The question is which biaxial strain in the (001) plane brings the band gap of MgHgI4 (P-4m2) to 1.772 eV within 0.005 eV. It is answered by runs with optB88-vdW in SIESTA 5.4.2. The available settings are limited to -1.5, -0.75, 0, +0.75 and +1.5 %.

At −1.5 %, the first calculation gives 1.865 eV. The first run used an end setting. Its result is too high. So the remaining candidates all lie on one side. The run at −0.75 % comes next. It yields 1.848 eV. The result is still short of the target, though it moved the right way. The next run, at 0 %, gives 1.827 eV. The linear estimate from the last two runs is about +1.96 %. The next run uses the nearest available setting, +1.5 %, and gives 1.773 eV. This lies within the tolerance. The search ends after four runs.